### The density of Zr3Ti3C2N4 (Cm) as a function of strain along [010] under uniaxial stress: work so far

At which strain along [010] under uniaxial stress does Zr3Ti3C2N4 (Cm) reach a density of 6.162 g/cm³, within 0.005 g/cm³? We settle this with r2SCAN calculations done in VASP 6.6.1. The setup allows runs at 0, +1, +2 and +3 % only, and nothing in between.

At 0 %, the starting point, the result is 6.193 g/cm³. Our current value was too high. Physics helps here: stretching a crystal usually lowers its density. That fixes the side of the next setting, +2 %, and the run there gave 6.125 g/cm³. From a linear estimate through the last two points, the target lies near +0.9 %. We ran the closest available setting, +1 %, and obtained 6.159 g/cm³. The run at +1 %, giving 6.159 g/cm³, meets the target of 6.162 g/cm³. It took three runs.